Target: a mean nearest-neighbour distance of 2.587 Å, with a tolerance of 0.030 Å, from a pool of 10 crystals of three elements. We calculate candidates one by one with PBEsol in VASP 6.6.1. Here is the mean atomic mass of every candidate, which we know beforehand.

```
candidate  structure  mean atomic mass (u)
MgCdSe2        P-6m2                 73.66
NbAlO4         I-4m2                 30.65
CaSc2Sn2        P4mm                 73.48
Hg2SeS        Pmn2_1                128.05
VCr5Si2        P-4m2                 45.89
Sn2SeS3         R-3m                 68.76
Co2NiPt         Pmmm                 92.91
BaSO4           Cmcm                 38.90
CoPtSi4       P4/mmm                 61.06
Cr2CoRh      Heusler                 66.46
```

For crystals of three elements, earlier results point to a pattern: when the mean atomic mass is higher, the mean nearest-neighbour distance is mostly larger as well. We choose candidates with that in mind. The first candidate is Co2NiPt, and its mean nearest-neighbour distance comes out as 2.431 Å. The result falls short, so we pick Hg2SeS, whose mean atomic mass is higher at 128.05 u. We get 2.572 Å. The search stops with this crystal, since it is the one we were looking for.